### A crystal with the wanted minimum direct gap among crystals of four elements

You want to know which of 15 crystals of four elements comes to a minimum direct gap of 1.105 eV, give or take 0.090 eV. I work through them one at a time with LDA in SIESTA. The structures come from an earlier relaxation with r2SCAN+rVV10, not with the method used here. For each candidate, the mean atomic mass is already known. The table gives it.

```
candidate     structure  mean atomic mass (u)
MgZrGe2O5          P3m1                    38
CaZnSn2O4          P4mm                    51
GeSb2Te3Se           Pm                   111
GeBiSbTe4          C2/m                   131
ZrHf2Se5S          P3m1                    97
GeSnPb2F8          P4mm                    63
Bi4Sb2Te8S         C2/m                   142
Sn3Bi6Te11Se         Cm                   147
AlB5P2N4           P3m1                    17
ZnCdSn2O4          P4mm                    60
NbSn2BiO6            R3                    64
Sn3Sb6Te11Se         Cm                   122
Ge2BiSbTe5          R3m                   124
Mg2ZnGe3O6           Pm                    36
AgPbBrO          P4/nmm                   103
```

I let earlier results for crystals of four elements guide the choice. In those, the minimum direct gap is mostly smaller where the mean atomic mass is higher. I start with Bi4Sb2Te8S, which gives 0.207 eV. That is too low, so I take a crystal with a lower mean atomic mass next: ZrHf2Se5S, whose mean atomic mass is 97 u. It gives 1.076 eV. It falls within the tolerance, so this crystal is the one, found after two runs.